**Selection from crystals that contain barium for a given band gap**

Goal: among 14 crystals that contain barium, one with a band gap of 3.17 eV, within 0.20 eV. Candidates run one by one with HSE06 in VASP 6.6.1. The candidates, with mean atomic mass as already known:

```
candidate    structure  mean atomic mass (u)
Ba2Ca2BiPS        I4mm                 89.55
Ba2SrS3           Immm                 76.41
BaSnPbO4        Cmc2_1                 75.32
Ba2Ca2BiAsS       I4mm                 95.83
BaSrZn2O4         Amm2                 52.46
Ba3Se2S           Immm                100.33
Ba2HfSe2S2      I4/mmm                 96.46
BaS          NiAs type                 84.70
Ba3Zr2PbO9       P-3m1                 63.04
BaSrGe2O6        Fm-3m                 46.62
BaAgP         P6_3/mmc                 92.06
Ba2ZrHfO6        Fm-3m                 64.04
Ba3Zr2HfO9       P-3m1                 61.13
Ba2SO             Pnnm                 80.68
```

In earlier results for crystals that contain barium, the band gap is mostly smaller when the mean atomic mass is higher. This is used to pick candidates.

Beginning with Ba3Se2S, the result is 2.91 eV. The result is too low, so Ba2Ca2BiAsS follows, its mean atomic mass lower at 95.83 u. Result 1.03 eV. Against the rule of thumb, Ba2Ca2BiAsS lies further from the target. Mean atomic mass is not the whole story. Continuing. As the result falls short of the target, the search turns to a crystal with a lower mean atomic mass, namely BaSnPbO4 (75.32 u), and obtains 4.08 eV. By a straight line through the last two points, the target lies near 81.44 u in mean atomic mass. Ba2SO (80.68 u) is nearest and gives 3.15 eV. That meets the target. The search ends with this crystal after four runs.